# A crystal with a target minimum direct gap among films that contain barium

Among 10 films that contain barium, the aim is one with a minimum direct gap of 3.76 eV, within 0.20 eV. Candidates are calculated one after another with HSE06 in the unnamed code. Previous calculations provide the mean nearest-neighbour distance for all candidates, as follows:

| candidate | crystal structure | film | mean nearest-neighbour distance (Å) |
|---|---|---|---|
| Ba2SrS3(001) | Immm | 13.2 Å | 3.033 |
| BaMgF4(010) | Cmc2_1 | 14.6 Å | 2.079 |
| BaTiS4(001) | C2/c | 13.9 Å | 2.311 |
| BaNiF6(11-20) | R-3m | 3.7 Å | 1.891 |
| BaAgP(11-20) | P6_3/mmc | 11.1 Å | 2.759 |
| Ba2Sn3O8(110) | C2/m | 5.7 Å | 2.101 |
| Ba3ZnN2O(110) | P4/mmm | 11.5 Å | 2.255 |
| Ba2ZnAsN(010) | P2_1/m | 6.2 Å | 2.234 |
| BaMg2As2(11-20) | P-3m1 | 11.2 Å | 2.771 |
| BaMoO4(001) | I4_1/a | 9.5 Å | 1.920 |

For films that contain barium, earlier results show a smaller minimum direct gap mostly in those with a larger mean nearest-neighbour distance. The search follows this.

The search begins with Ba2ZnAsN(010), whose minimum direct gap is 0.85 eV. That is too low, so the next candidate has a smaller mean nearest-neighbour distance: BaNiF6(11-20), at 1.891 Å. It gives 4.25 eV. A straight line through the last two results puts the target at a mean nearest-neighbour distance of about 1.940 Å. Of those left, BaMoO4(001) comes nearest (1.920 Å), and it gives 5.63 eV. Against the rule of thumb, BaMoO4(001) moved the value away from the target. The mean nearest-neighbour distance evidently does not decide alone. I continued from there. Since the value is too high, the next choice is Ba2Sn3O8(110), whose mean nearest-neighbour distance is larger at 2.101 Å. The result is 3.71 eV. This is the crystal in question. The search is finished after four runs.